### Matching a target transverse speed of sound within crystals of the CsCl type that contain zinc

Question: which of 10 crystals of the CsCl type that contain zinc reaches a transverse speed of sound of 1.8 km/s, within 0.1 km/s? I compute candidates one by one using PBEsol in VASP. Earlier calculations give the volume per atom of each candidate:

```
candidate  volume per atom (Å³)
ZnIr                     13.436
ZrZn                     17.878
YZn                      21.830
ScZn                     18.006
HfZn                     17.240
BaZn                     31.731
LuZn                     20.256
ErZn                     21.553
ZnRh                     13.170
GdZn                     22.123
```

Among crystals of the CsCl type that contain zinc, a larger volume per atom has mostly gone with a lower transverse speed of sound in earlier results. This guides which candidate I try next.

My first run is for ZrZn. The transverse speed of sound is 2.6 km/s. That is too high, so I turn to a crystal with a larger volume per atom: BaZn, at 31.731 Å³. It gives 1.9 km/s. This is the crystal I was looking for, so the search ends here.